Which biaxial strain in the (0001) plane brings the mean nearest-neighbour distance of AlIn3O6 (R3) to 2.015 Å? We accept results within 0.002 Å. Each run is done with CP2K at the PBE level. Runs are only possible at -1.6, -0.8, 0, +0.8 and +1.6 %.

We start at 0 %. The result is 2.020 Å.

The search stands at a value that is too high. It is known that stretching a crystal usually moves its atoms apart. Following that, the next setting is −0.8 %. It gives 2.012 Å. No setting reaches the target of 2.015 Å. The results for −0.8 % and 0 % lie on either side of it. Neither is within the tolerance. The closest is −0.8 %, with 2.012 Å. A straight line between the two results reaches the target at about −0.50 %.